Calculations with PBEsol in Quantum ESPRESSO are used to find the pressure at which BaSe (rock salt) has a minimum direct gap of 1.94 eV, within 0.01 eV. Runs are available only at the following settings: 0, 0.5, 1 and 1.5 GPa.

The search starts at 0 GPa, where the result is 2.03 eV. With the first run at an end of the range and its value too high, only one direction is left to explore. The workflow continues with 0.5 GPa: 2.00 eV. From the last two runs, a linear estimate places the target at about 1.50 GPa. At 1.5 GPa, the nearest setting available, the result is 1.94 eV. That lies within the tolerance, which ends the search.